## Searching crystals that contain sulfur for a chosen density

Here we look for a crystal with a density of 7.3 g/cm³, within 0.1 g/cm³, among 12 crystals that contain sulfur. One candidate at a time is calculated with LAK using VASP.

Before starting, here is the mean atomic mass of each candidate, which is already known.

| candidate | mean atomic mass (u) |
|---|---|
| ScTlS2 (P6_3/mmc) | 78.4 |
| Mg3CdSeS3 (Amm2) | 45.1 |
| BeS (zinc blende) | 20.5 |
| V2SiP2S2 (P-6m2) | 36.6 |
| ZnPbS2 (R-3m) | 84.2 |
| La2SO2 (P-3m1) | 68.4 |
| Pb2SeS (P4/nmm) | 131.4 |
| KTaS3 (cubic perovskite) | 63.2 |
| CdPbS2 (P4/mmm) | 95.9 |
| Zn3HgSe2S2 (P3m1) | 77.3 |
| MgScS2I (I-4m2) | 52.1 |
| MgZn3S4 (Pmm2) | 43.6 |

Among crystals that contain sulfur, those with a higher mean atomic mass have mostly shown a higher density in earlier results. That rule guides the choice here. We begin with Mg3CdSeS3. Its calculated density is 3.1 g/cm³. That falls short, so the next candidate is Pb2SeS, with a higher mean atomic mass of 131.4 u. Its result is 7.3 g/cm³. Here we have found the crystal we wanted, after two runs.